At which biaxial strain in the (100) plane does the in-plane stress of V2FeRu (P4/mmm) reach 5.290 GPa, within 0.500 GPa? Calculations with PBEsol in Quantum ESPRESSO can answer this. Runs were possible at a fixed set of settings only. These were -1.6, -0.8, +0.8 and +1.6 %.

At -1.6 %, the calculation gives -5.310 GPa. The current value is too low. Here the physics helps, since more stretching needs more tensile stress. The next setting is therefore +0.8 %. It gives 2.645 GPa. Draw a straight line through the last two points. It reaches the target near +1.60 %. At +1.6 %, the nearest option, the result is 5.358 GPa. This is close enough to the target of 5.290 GPa. The search stops after three runs.